### Finding the strain along [0001] under uniaxial stress at which InAlN2 (P3m1) reaches a set mean nearest-neighbour distance

I want the strain along [0001] under uniaxial stress that brings the mean nearest-neighbour distance of InAlN2 (P3m1) to 1.988 Å, within 0.001 Å, and I find it through PBEsol calculations in Quantum ESPRESSO 7.5. The workflow only runs at a fixed set of settings, so I can choose among -1.5, 0, +1.5 and +3 % and no other values.

At 0 %, the first calculation yields 1.971 Å. The value so far is too low. Since stretching a crystal usually moves its atoms apart, I moved to +1.5 %, which gave 1.979 Å.

The straight line through the last two results crosses the target at about +3.2 %. At the nearest setting, +3 %, I get 1.988 Å. The run at +3 % meets the target of 1.988 Å with 1.988 Å, after three runs in total.